Which of the crystals of space group I-4m2 has the wanted volume per atom: work so far

The question is which of 12 crystals of space group I-4m2 has a volume per atom of 20.38 Å³, within 0.70 Å³. We calculate the volume per atom with SCAN in VASP 6.6.1, one candidate at a time.

To guide the choice, the table gives the mean atomic mass of every candidate, which we already have.

```json
[
  {"candidate": "AlIn2Sb3", "mean atomic mass (u)": 103.65},
  {"candidate": "CsGaF4", "mean atomic mass (u)": 46.44},
  {"candidate": "Si5C", "mean atomic mass (u)": 25.41},
  {"candidate": "In5As2N3", "mean atomic mass (u)": 76.60},
  {"candidate": "GaIn2Sb3", "mean atomic mass (u)": 110.77},
  {"candidate": "Al2InSb3", "mean atomic mass (u)": 89.01},
  {"candidate": "KGaF4", "mean atomic mass (u)": 30.80},
  {"candidate": "Si5Ge", "mean atomic mass (u)": 35.51},
  {"candidate": "KInF4", "mean atomic mass (u)": 38.32},
  {"candidate": "AlIn2P3", "mean atomic mass (u)": 58.26},
  {"candidate": "KAlF4", "mean atomic mass (u)": 23.68},
  {"candidate": "Ge5Sn2Pb3", "mean atomic mass (u)": 122.22}
]
```

We let earlier results guide the search. For crystals of space group I-4m2, those with a higher mean atomic mass have mostly shown a larger volume per atom.

Our first calculation was for Al2InSb3. Its volume per atom is 31.00 Å³. Too high. We therefore moved to a lower mean atomic mass and took Si5Ge, with 35.51 u. It yields 20.41 Å³. This crystal is the one we were looking for, so the search stops here.